### Crystals of space group P3m1: search by maximum zone-centre phonon frequency without LO shift

Target: maximum zone-centre phonon frequency without LO shift = 309.57 cm⁻¹ ± 20.00 cm⁻¹. Candidates: 15 crystals of space group P3m1. Method: PBE in GPAW 26.7.0, one candidate per run. The table lists the bulk modulus of each candidate as obtained in earlier calculations.

| candidate | bulk modulus (GPa) |
|---|---|
| TaNbC | 240.6 |
| InCuSe2 | 49.0 |
| Li3LaAsP | 54.5 |
| MgHg2Te2Se | 36.0 |
| Mg2ZnCdO4 | 108.6 |
| AlInBAs3 | 67.1 |
| Si2Ge3Sn3 | 51.1 |
| CdZnS2 | 59.8 |
| YAlO3 | 74.8 |
| AlGa2Sb2As | 50.8 |
| Zn2CdHgS4 | 58.6 |
| Zn2TeSe | 49.1 |
| Li3LaBiP | 44.8 |
| InCuTe2 | 40.7 |
| AlBBiAs | 66.1 |

The choice is guided by earlier results for crystals of space group P3m1, in which a higher bulk modulus was mostly accompanied by a higher maximum zone-centre phonon frequency without LO shift.

The first candidate is AlBBiAs, with a maximum zone-centre phonon frequency without LO shift of 570.09 cm⁻¹.

Since the value lies above the target, InCuTe2 is chosen for its lower bulk modulus of 40.7 GPa. It yields 181.94 cm⁻¹.

From a straight line through the two latest results, the bulk modulus sought is about 49.1 GPa, so Zn2TeSe, whose bulk modulus of 49.1 GPa is nearest among those remaining, is calculated next. It gives 198.42 cm⁻¹.

The value is below the target, which calls for a higher bulk modulus. CdZnS2, at 59.8 GPa, gives 310.12 cm⁻¹.

With this result the crystal matches the target of 309.57 cm⁻¹ within the tolerance, and the search stops.